### Screening of elemental crystals for elastic constant C11

The task is to identify which of 14 elemental crystals has an elastic constant C11 of 577.4 GPa, within 20.0 GPa. The elastic constant C11 is calculated for one candidate at a time with rSCAN in VASP. The table below lists the volume per atom of each candidate, as known from earlier calculations.

```
candidate,volume per atom (Å³)
Ge (diamond),23.00
Re (fcc),14.74
Mo (bcc),15.62
Si (diamond),20.07
Pt (fcc),15.32
C (diamond),5.62
Pd (fcc),14.90
Ir (fcc),14.30
Cd (fcc),21.92
Au (fcc),17.54
Ag (fcc),17.22
Ag (bcc),17.37
Ta (bcc),18.05
Sn (diamond),35.48
```

Within elemental crystals, earlier results show a lower elastic constant C11 for most of those with a larger volume per atom. This serves as a guide in choosing among the candidates.

For Mo, the first candidate, the calculated elastic constant C11 is 488.9 GPa. To raise the result, the next crystal has a smaller volume per atom: Ir, at 14.30 Å³. Its calculation gives 626.2 GPa. Since the result exceeds the target, the next candidate should have a larger volume per atom. This is Pt (15.32 Å³), which gives 327.1 GPa. Since the result falls short of the target, the next candidate should have a smaller volume per atom. This is Re (14.74 Å³), which gives 585.5 GPa. This is the crystal that was sought, and the search ends.